### The density of crystals that contain iridium: a screening for a target value

Among 9 crystals that contain iridium, the aim is to find one with a density of 12.9 g/cm³, within 0.3 g/cm³. The density is calculated with PBE in VASP 6.6.1, one candidate at a time.

The mean atomic mass of each candidate needs no new calculation. It is given in the table below.

```
candidate,structure,mean atomic mass (u)
Ir2C,R-3m,132.2
IrF,P4/nmm,105.6
Ir2Ru,P-3m1,161.8
PtIr,rock salt,193.7
Pt2Ir,CdI2 type,194.1
IrPb2,cubic Laves,202.2
PtIr2,P6/mmm,193.2
PdIrSi4,Cmmm,68.5
IrC,P4/nmm,102.1
```

Earlier work on crystals that contain iridium links the mean atomic mass to the density. Where the mean atomic mass is higher, the density is mostly higher as well. This guides the selection. For the first candidate, Ir2Ru, the density is 18.7 g/cm³. Too high a value calls for a lower mean atomic mass. The candidate IrF, with 105.6 u, is calculated next and gives 12.8 g/cm³. This is the crystal that was looked for. No further candidate needs to be examined.